To determine the strain along [100] under uniaxial stress at which MoO3 (P2_1/m) attains a refractive index at 589 nm with excitons of 2.64, within 0.01, a series of HSE06+BSE calculations was carried out in VASP. Before the calculations, the structures were relaxed with r2SCAN+rVV10. Calculations are available only at -3, -1.5, 0, +1.5 and +3 %, so the search is confined to these settings.

At +1.5 %, the initial run yields 2.44. This is too low, and a single run does not show in which direction to move, so a second calculation is made at 0 %. It gives 2.49.

According to a linear estimate from the last two runs, the target lies near −4.5 %. At −3 %, the nearest setting available, the calculation yields 2.65. This lies within the tolerance, and the search ended there.